## Selection from crystals with the antifluorite structure by density

The search covers 10 crystals with the antifluorite structure, with a target density of 2.457 g/cm³ and a tolerance of 0.200 g/cm³. The density of one candidate at a time is calculated with SCAN in VASP. Each candidate is listed below with its mean atomic mass, which is already known.

\begin{tabular}{lr}
\hline
candidate & mean atomic mass (u) \\
\hline
In2Si & 85.9 \\
Al2Co & 37.6 \\
Cd2Si & 84.3 \\
Mg2Si & 25.6 \\
Na2O & 20.7 \\
In2Pt & 141.6 \\
Na2Te & 57.9 \\
Ti2Pt & 96.9 \\
In2Ge & 100.8 \\
Rb2Se & 83.3 \\
\hline
\end{tabular}

The choice of candidates follows a trend seen in earlier results for crystals with the antifluorite structure, where a higher mean atomic mass mostly goes with a higher density.

The search starts with Ti2Pt, which gives 8.669 g/cm³.

This is above the target, so the next candidate has a lower mean atomic mass: Na2O, with a mean atomic mass of 20.7 u. It gives 2.496 g/cm³.

The result agrees with the target of 2.457 g/cm³ within the tolerance. The search ends with this crystal.